Which of 10 crystals of space group Fm-3m has a mean nearest-neighbour distance of 2.0700 Å, within 0.0300 Å? The mean nearest-neighbour distance is calculated with LAK in VASP 6.6.1, one candidate at a time. The mean atomic mass of every candidate is already known and is listed below.

```
candidate   mean atomic mass (u)
Y6Al2C                     66.60
Cs2AgBiCl6                 79.54
Ba2ScNbO6                  50.85
Ba2LaNbO6                  60.25
Rb2CrF6                    37.44
ScB12                      13.44
W3Mo                      161.87
Ba2YNbO6                   55.25
Ta3Nb                     158.94
La2AlRuO6                  50.19
```

For crystals of space group Fm-3m, earlier results link a higher mean atomic mass to a larger mean nearest-neighbour distance in most cases. Candidates are chosen with this in mind. First, W3Mo is calculated. Result: 2.7608 Å. This is too high, so the next candidate has a lower mean atomic mass: Cs2AgBiCl6, with 79.54 u. It gives 2.9457 Å. Contrary to the rule of thumb, Cs2AgBiCl6 lies further from the target. Factors other than the mean atomic mass play a part. The search goes on. Since the value is above the target, the search moves to a lower mean atomic mass. ScB12, at 13.44 u, yields 1.7751 Å. A straight line through the two latest results gives a mean atomic mass of about 30.09 u. Rb2CrF6 comes nearest with 37.44 u, and its result is 2.0956 Å. This crystal is the one sought, and the search stops after four runs.